### Biaxial strain in the (001) plane as a control parameter for the band gap of MgZnSe2 (P-4m2)

This protocol describes a search for the biaxial strain in the (001) plane at which the band gap of MgZnSe2 (P-4m2) equals 1.728 eV within 0.008 eV. All runs use LDA in VASP 6.6.1. Each run must use one of the settings 0, +0.75, +1.5 and +2.25 %. Other settings are not available.

The starting point is +1.5 %, with a result of 1.666 eV. That is too low. With one run we cannot tell which way to go, so a second run is made at 0 %. It gives 1.768 eV. A straight line through the two latest points gives about +0.59 %. We run the nearest available setting, +0.75 %, and get 1.728 eV. This lies within the tolerance around the target of 1.728 eV, so the search ends after three runs.